# On the pressure at which Nb2SnO6 (P-3m1) attains a set lattice parameter c

The pressure is to be found at which Nb2SnO6 (P-3m1) has a lattice parameter c of 8.92 Å, within 0.01 Å. Calculations are done with PET-MAD-S 1.6 in UPET. Runs are restricted to the settings 0, 2, 4 and 6 GPa.

The first run is made at 0 GPa. Result: 9.01 Å. So far the result is too high. It is known that pressure usually shortens the lattice parameters. The next setting was therefore 2 GPa, which gave 8.96 Å. A straight line through the last two runs reaches the target at about 3.6 GPa. The nearest available setting, 4 GPa, gives 8.91 Å. At 4 GPa the result, 8.91 Å, meets the target. The search stops here.